In this example we want to find the biaxial strain in the (0001) plane at which the mean nearest-neighbour distance of InSe (P6_3/mmc) comes to 2.639 Å, within 0.001 Å. We answer this with calculations using r2SCAN+D4 in the unnamed plane-wave code. Only -0.8, 0, +0.8 and +1.6 % are available as settings for the runs, and any answer must be chosen from among them.

The first run is made at +0.8 % and gives a value of 2.653 Å.

Because the current value is too high, we need to push it the other way. Here a basic physical fact helps: stretching a crystal usually moves its atoms apart. Following it, we choose 0 % and obtain 2.646 Å.

Using a straight line through the last two points, we estimate that the target lies at about -0.80 %. The run at -0.8 %, the nearest available setting, yields 2.638 Å.

The result lies within the tolerance, which means the search is finished. Reaching 2.639 Å took three runs.